The question is which of 12 crystals that contain tellurium has a transverse speed of sound of 1.84 km/s, within 0.01 km/s. We calculate the transverse speed of sound with bond-order in LAMMPS 22 Jul 2025, one candidate at a time.

The table below lists the volume per atom for every candidate, taken from earlier calculations.

```
candidate           volume per atom (Å³)
Cd4TeSe3 (P-43m)                   29.08
ZnTe (zinc blende)                 27.39
Cd2TeSe (R3m)                      30.66
ZnCd2Te3 (Cm)                      31.68
CdTe (wurtzite)                    34.09
ZnCd7Te8 (P3m1)                    33.17
Cd2TeSe (Pmn2_1)                   30.58
Zn3CdTe4 (P-43m)                   29.00
Zn5CdTe6 (P31m)                    28.41
ZnCd2Te3 (Cmc2_1)                  31.69
ZnCdTe2 (R3m)                      30.67
Cd2TeSe (P-4m2)                    30.63
```

Earlier results for crystals that contain tellurium show that those with a larger volume per atom mostly have a lower transverse speed of sound. That gives us a way to choose the next candidate. The first candidate is CdTe, which gives 1.64 km/s. The result is below the target, so we pick a crystal with a smaller volume per atom, namely Cd4TeSe3 at 29.08 Å³, and get 1.67 km/s. The value is below the target, so we move to ZnTe, with its smaller volume per atom of 27.39 Å³. It gives 1.90 km/s. Fitting a straight line through the last two results gives a volume per atom near 27.83 Å³. We pick Zn5CdTe6, at 28.41 Å³, the nearest one left, and get 1.91 km/s. Against what the rule of thumb suggests, Zn5CdTe6 takes us further from the target, which shows the volume per atom isn't the whole story. We're over the target, so the next candidate should have a larger volume per atom. Zn3CdTe4 has 29.00 Å³, and it comes out at 1.84 km/s. Since the result is within the tolerance of the target value, this is the crystal we wanted.